To identify, among 16 crystals of space group P6/mmm, a crystal with a density of 7.47 g/cm³ to within 0.30 g/cm³, r2SCAN+rVV10 calculations in the unnamed plane-wave code are carried out for one candidate after another. For each candidate, the mean atomic mass is available beforehand, as shown below.

| candidate | mean atomic mass (u) |
|---|---|
| Pd6MoSi6 | 69 |
| PdC6 | 25 |
| Ti | 48 |
| ZnC6 | 20 |
| TiB2 | 23 |
| ScZn3C2 | 44 |
| MgB2 | 15 |
| YZn3C2 | 52 |
| NiC6 | 19 |
| LaZn3C2 | 60 |
| AgC6 | 26 |
| LaIr3Pb2 | 188 |
| ZrCo6Ge6 | 68 |
| Ni6MoSi6 | 47 |
| CaPd5 | 95 |
| WO3 | 58 |

The choice is guided by earlier results for crystals of space group P6/mmm, in which the density is mostly higher where the mean atomic mass is higher.

1. The calculation for AgC6, the first candidate, yields 3.25 g/cm³.
2. Being too low, the result points towards a higher mean atomic mass. The choice falls on Pd6MoSi6 (69 u), which gives 7.91 g/cm³.
3. On a linear estimate from the last two results, the target corresponds to a mean atomic mass of roughly 65 u. The closest remaining candidate is ZrCo6Ge6, at 68 u, which yields 8.79 g/cm³.
4. The result for ZrCo6Ge6 has moved away from the target, contrary to the rule of thumb, so the mean atomic mass is evidently not all that matters. The search continues nonetheless. Being too high, the result points towards a lower mean atomic mass. The choice falls on Ti (48 u), which gives 4.71 g/cm³.
5. The two most recent results, taken as lying on a straight line, indicate a mean atomic mass of approximately 62 u. LaZn3C2, with 60 u, is closest to this and yields 7.33 g/cm³.

This is the crystal that was sought, and the search ends after five runs.